### Share of Ge replaced by Sn needed for a chosen lattice parameter c in GeC (R-3m)

Target: a lattice parameter c of 17.4690 Å for GeC (R-3m), within 0.0900 Å. Setting: share of Ge replaced by Sn. Method: PBE in GPAW 26.7.0. The available settings are limited to 0, 25, 50, 75 and 100 %.

We start at 0 %, which gives 16.5469 Å. Run one used an extreme setting, and its value was too low. That leaves settings on one side only, and 50 % comes next, giving 17.5093 Å. Close enough to 17.4690 Å, so no further runs are needed.